At which biaxial strain in the (100) plane does the density of Ni3PtSi2Ge2 (Pm) reach 8.391 g/cm³, within 0.010 g/cm³? We answer this with PET-OMat-S calculations in UPET. We can only run the calculations at 0, +1.2, +2.4 and +3.6 %.

The first run, at +2.4 %, gives 8.479 g/cm³.

The current value is too high, and stretching a crystal usually lowers its density. We therefore try +3.6 % and get 8.392 g/cm³.

This lies within the tolerance of the target. The search took two runs.